# Which of the crystals of space group P3m1 reaches a given Fermi velocity

Among 17 crystals of space group P3m1, the search looks for one with a Fermi velocity of 5.0 ×10⁵ m/s (within 0.3 ×10⁵ m/s). Each candidate is calculated separately with r2SCAN+rVV10 in VASP. All crystal structures in this set come from an earlier relaxation with PBE.

Below, the candidates are listed with their mean atomic mass, which did not need to be calculated for the search.

\begin{tabular}{lr}
\hline
candidate & mean atomic mass (u) \\
\hline
GaBBi2 & 124.6 \\
TaNbN2 & 75.5 \\
AlCuPt & 95.2 \\
ZrTaCN & 74.5 \\
CoCuSnBi & 112.5 \\
InNiCu & 79.0 \\
TiCrN2 & 32.0 \\
AlNiPt & 93.6 \\
AlCoPt & 93.7 \\
EuGeN2 & 63.2 \\
CdAg2Sn & 111.7 \\
EuSiN2 & 52.0 \\
TaMoCN & 75.7 \\
CuAuSnBi & 147.1 \\
CuAgSnBi & 124.8 \\
NbVCN & 42.5 \\
InCuAg & 95.4 \\
\hline
\end{tabular}

Within crystals of space group P3m1, previous results show a link between the two properties: a higher mean atomic mass mostly means a higher Fermi velocity. The next candidate is chosen with this in mind.

The search starts with TaMoCN, whose Fermi velocity turns out to be 3.7 ×10⁵ m/s. That is below the target. The next candidate therefore has a higher mean atomic mass: AlNiPt, at 93.6 u, which gives 4.8 ×10⁵ m/s. With this result the search is complete. It took two runs in total.